We seek, among 11 crystals of three elements, a crystal whose effective electron mass is 0.567 mₑ, to within 0.030 mₑ. Candidates are calculated one after another with PW91 in SIESTA 5.4.2. Earlier calculations give the band gap of every candidate. These values are collected in the following table.

| candidate | structure | band gap (eV) |
|---|---|---|
| KIO4 | I4_1/a | 1.829 |
| InBN2 | R3m | 0.817 |
| Na5I2Cl3 | C2/m | 3.559 |
| GaInP2 | R3m | 0.484 |
| Si2SnC3 | P3m1 | 0.723 |
| Ga2InP3 | Cmc2_1 | 0.926 |
| Cd7SeS6 | R3m | 0.750 |
| BaTiO3 | cubic perovskite | 1.715 |
| MgZn3O4 | Cm | 1.429 |
| WGeO5 | I4mm | 1.702 |
| AlGa2N3 | P3m1 | 2.216 |

Earlier work on crystals of three elements shows a common tendency. Those with the larger band gap mostly also have the larger effective electron mass. The next candidate is chosen with this in mind. Starting with GaInP2, we obtain 0.058 mₑ. The result falls short of the target. We therefore turn to BaTiO3, whose band gap of 1.715 eV is larger. Its value is 0.585 mₑ. With this result the target is met within the tolerance. This crystal is the answer, and the search took two runs.